Target: a density of 7.01 g/cm³ for Zr2HfTiO8 (P-42m), within 0.01 g/cm³, set by strain along [001] under uniaxial stress. Runs use PBEsol in VASP. Runs can be performed at -3, -2, -1 and 0 % and at no other setting.

At 0 %, the first result is 6.95 g/cm³. Because stretching a crystal usually lowers its density, a value that is too low calls for a move to -2 %. That setting gives 7.01 g/cm³. This meets the target within the tolerance, and no further runs are needed.